Sought here is the biaxial strain in the (001) plane at which Mn3Ni2AgP3 (Amm2) attains a maximum atomic spin moment of 2.34 μB, within 0.02 μB, as calculated with PBEsol in Quantum ESPRESSO. Only the following settings are available for the runs: -1.6, -0.8, 0, +0.8 and +1.6 %.

At 0 %, the first run gives 2.21 μB.

One run leaves the direction open, and the value is too low. The second run, at -1.6 %, gives 2.03 μB.

A straight line through the last two runs reaches the target at about +1.16 %. The nearest available setting is +0.8 %, which gives 2.27 μB.

From a linear estimate through the last two runs, the target lies at about +1.50 %. The closest setting, +1.6 %, gives 2.33 μB.

That is close enough to 2.34 μB, so the search stops after four runs.